**Selecting a crystal from the crystals that contain magnesium by its effective electron mass**

The aim was to identify, among 13 crystals that contain magnesium, a crystal whose effective electron mass is 1.47 mₑ to within 0.05 mₑ, with each candidate calculated in turn by r2SCAN in VASP. The crystal structures used in these calculations had previously been relaxed at the LDA level.

Table entries below give the band gap of each candidate as known from earlier calculations.

```
candidate   structure  band gap (eV)
Mg2TiO4        P4_122           4.07
MgSiO3           C2/m           5.55
MgTiSnO5       Cmc2_1           3.61
Mg6ZnCdSe8       Cmmm           0.84
MgZnGe2O6          R3           3.91
MgZnF4           Cmmm           5.83
MgZnSi2O6          R3           5.67
CaMgSi2O6        C2/c           6.13
Mg6ZnCdS8        Cmmm           1.53
Mg6ZnCdO8        Cmmm           2.64
Mg3ZnSe4       P4/mmm           0.83
MgGeO3            R-3           4.98
MgPbSe2           R3m           1.34
```

In earlier results for crystals that contain magnesium, crystals with a larger band gap mostly had a larger effective electron mass as well, which guides the selection here.

We began with MgPbSe2, whose effective electron mass comes out as 0.48 mₑ. Being too low, this led us to a candidate with a larger band gap, namely MgTiSnO5 (3.61 eV), for which the calculation gives 1.45 mₑ. As this value agrees with 1.47 mₑ within the tolerance, this is the crystal sought, and the search ends here.